The question here is which pressure gives IrSi (Pnma) a lattice parameter b of 3.25 Å, within 0.01 Å, and we settled it with r2SCAN calculations in VASP. Calculations are available only at 0, 2.5, 5, 7.5 and 10 GPa, so the answer is limited to these settings.

Starting at 5 GPa, we obtain 3.20 Å.

The value so far is too low, and since pressure usually shortens the lattice parameters, the next run moved to 2.5 GPa, which gave 3.23 Å.

The last two runs, joined by a straight line, suggest roughly 0.8 GPa, and the nearest setting we could use, 0 GPa, yields 3.25 Å.

This is within the tolerance, which ends the search after three runs.